## Screening crystals of space group Pmm2 by volume per atom

The question was which of 12 crystals of space group Pmm2 has a volume per atom of 13.1 Å³, within 0.4 Å³. The volume per atom had to be calculated with PBE in the unnamed code for one candidate at a time.

The known values of mean atomic mass for the candidates are these:

```
candidate	mean atomic mass (u)
ScAlIn2N4	45
MgZn2O3	34
LaYNi2C4	49
LiZrNbCu	64
MgZn2S3	42
Zr11VO24	40
MgZn2Se3	65
Hf4TiTa3Si8	96
In3Au2Pd2Sn	134
ZrWMo2Si4	72
BaSrSnPbO6	65
ScNbPb2O6	65
```

The search was guided by a trend seen in earlier results for crystals of space group Pmm2, namely that a higher mean atomic mass mostly comes with a larger volume per atom.

The first candidate was BaSrSnPbO6, for which the volume per atom came out as 15.2 Å³. Since this exceeds the target, I turned to a crystal with a lower mean atomic mass, namely LaYNi2C4 (49 u), and obtained 13.2 Å³. This crystal is therefore the one sought, found after two runs.